### Choice of biaxial strain in the (001) plane for a set density of BiSbTe3 (P2_1/m)

The question is at which biaxial strain in the (001) plane the density of BiSbTe3 (P2_1/m) reaches 7.333 g/cm³, within 0.006 g/cm³. Calculations with LDA in VASP 6.6.1 answer it. The permitted settings are -1, -0.5, 0, +0.5 and +1 %. Runs at other settings are not possible.

The search starts at 0 %. The value there is 7.322 g/cm³.

It is known that stretching a crystal usually lowers its density. The value reached so far is too low. The next run therefore uses -0.5 %. Its result is 7.351 g/cm³.

The results for -0.5 % and 0 % straddle 7.333 g/cm³. The two settings are neighbours, so no setting lies between them. Neither result is close enough. The closest setting is 0 %, with a value of 7.322 g/cm³. The target would be reached at about -0.19 % on a straight line.